At which thickness of a film with (001) faces would the band gap of LiCl (rock salt) come to 6.791 eV, within 0.002 eV? This was determined by LAK calculations in VASP 6.6.1. The geometries had been relaxed with a different method, PBEsol, prior to these calculations. The workflow allowed runs at 7.7, 10.2, 12.8 and 15.4 Å and at no other settings.

The search began at 10.2 Å, which gave 6.785 eV.

The result was too low. With only one point, the direction was unknown, so 12.8 Å was tried next, and it gave 6.792 eV. The tolerance was met at this point, and the search ended.